### Selecting from crystals that contain iron by net spin moment per atom

Search over 12 crystals that contain iron for a net spin moment per atom of 1.73 μB, within 0.05 μB. One revTPSS calculation per candidate, run in VASP 6.6.1. All geometries come from a prior relaxation with PBEsol.

The table lists the density of states near the Fermi level of each candidate, taken from earlier calculations.

```
candidate           DOS within 0.2 eV of the Fermi level (states/eV per atom)
Fe6NiAg (P-6m2)                                                          1.25
MnFeNi3Pd3 (P-4m2)                                                       0.60
GaFe2Au (Heusler)                                                        0.83
FePt (CsCl type)                                                         1.21
FeCO3 (R-3c)                                                             0.81
Fe3Ni (C2/m)                                                             0.88
FeCo3 (R-3m)                                                             0.90
HfFe2PbO6 (R32)                                                          0.46
FeCoNi (I4mm)                                                            1.04
FeNi3 (Cmmm)                                                             0.95
Fe2Ge (P6_3/mmc)                                                         0.88
Fe2CoPt2 (I4mm)                                                          0.68
```

Earlier results for crystals that contain iron show that those with a higher density of states near the Fermi level mostly have a larger net spin moment per atom. This guides the choice of the next candidate.

The search starts at GaFe2Au, which gives a net spin moment per atom of 1.22 μB. To bring the value up, FeCoNi is chosen for its higher density of states near the Fermi level (1.04 states/eV per atom). Result: 1.69 μB. This crystal meets the target within the tolerance. The search stops here.